Which of 11 films with (100) faces that contain oxygen has an electron affinity of 5.8 eV, within 0.2 eV? We calculate the electron affinity for one candidate at a time, with PBE in CP2K. The crystal structures were relaxed beforehand with a different method, PBEsol.

Earlier calculations supply one number per candidate: its band gap. The table gives these numbers.

| candidate | crystal structure | film | band gap (eV) |
|---|---|---|---|
| TiO2(100) | rutile | 6.9 Å | 2.1 |
| Y2Si3N4O3(100) | P-42_1m | 7.6 Å | 1.4 |
| Li2ScInO4(100) | I-4m2 | 6.4 Å | 2.6 |
| WO3(100) | P4/ncc | 7.9 Å | 1.7 |
| HfVO4(100) | Cmmm | 6.5 Å | 0.6 |
| TiSnO4(100) | I-4m2 | 5.8 Å | 2.1 |
| MgZn3Hg2O6(100) | C2 | 10.1 Å | 0.8 |
| CaLi2GeO4(100) | I-42m | 7.7 Å | 3.4 |
| NaGeNO(100) | Pca2_1 | 14.0 Å | 2.3 |
| GeSnO4(100) | Cmmm | 12.9 Å | 0.6 |
| In2O3(100) | Pbcn | 16.0 Å | 1.0 |

Earlier results give a useful hint, at least for films with (100) faces that contain oxygen. The band gaps and electron affinities mostly move in opposite directions. So a candidate with a larger band gap likely has a smaller electron affinity. For In2O3(100), the first candidate, the electron affinity is 5.0 eV. That falls short. Next is HfVO4(100), whose band gap is smaller at 0.6 eV. The calculation yields 5.8 eV. The result is within the tolerance of the target value. This crystal is the answer.